# Crystals of four elements: screening for a given band gap

This page records a search among 11 crystals of four elements for a band gap of 0.70 eV (tolerance 0.10 eV). Calculations were done one by one with r2SCAN+rVV10 in the unnamed code. The table below gives the formation energy of each candidate, taken from earlier calculations.

```
candidate,formation energy (eV/atom)
Sr3MgFe2O6 (P4/mmm),-2.427
Sb4Te4SeS (P2/m),-0.202
Sn3Pb3Te5S (Pmmm),-0.385
LaGaBi2O6 (R3),-2.039
In8Te2Se3S3 (P3m1),-0.607
Ni4CuSn2Sb (I4/mmm),0.272
Al4SbAsP2 (R3m),-0.518
Co3Mo3Si2Ge2 (Pm),-0.100
La2MnCdO6 (R-3),-2.849
PtIClO8 (R3),0.085
GaInSbN (Cm),-0.032
```

Earlier results for crystals of four elements show that those with a higher formation energy mostly have a smaller band gap. I used this to guide the choice.

I began with GaInSbN and got 0.00 eV. Since the result is below the target, I picked In8Te2Se3S3, with a lower formation energy of -0.607 eV/atom. Its result is 0.72 eV. This crystal fits the target within the tolerance, and I stopped the search after two runs.